Biaxial strain in the (001) plane as a handle on the band gap of Mg2SiO4 (spinel)

Here's the question: at which biaxial strain in the (001) plane does the band gap of Mg2SiO4 (spinel) reach 5.17 eV, to within 0.02 eV? We answer it with LDA calculations in Quantum ESPRESSO. Before any of these calculations, the crystal structures had been relaxed with PBEsol, which is another method. Before guessing, remember that the setting can only be -1.6, -0.8, 0, +0.8 and +1.6 %, because those are the runs we are able to do.

First we try 0 %, which gives 4.99 eV.
Too low, then. With a single point there's no telling which direction helps, so we try +0.8 % and get 4.87 eV.
Going that way made it worse, so we switch to −1.6 %, on the other side, and get 5.16 eV.
So we are within the tolerance of the target and can stop here.